Target volume per atom for VWN2 (Pmn2_1): search over biaxial strain in the (001) plane

This search targets a volume per atom of 11.52 Å³, within 0.02 Å³, for VWN2 (Pmn2_1), varying the biaxial strain in the (001) plane. All runs use PBEsol in VASP. Runs can be performed at 0, +1.5, +3 and +4.5 %, and at no other setting.

Run 1 is made at 0 % and gives 11.15 Å³. It is known that stretching a crystal usually gives it more volume. As the value was too low, the search moved to +3 %, and the result was 11.42 Å³. The linear estimate from the last two runs is about +4.1 %. The run is made at +4.5 %, the nearest available setting, and gives 11.51 Å³. The result agrees with the target of 11.52 Å³ within the tolerance, so no further runs were made.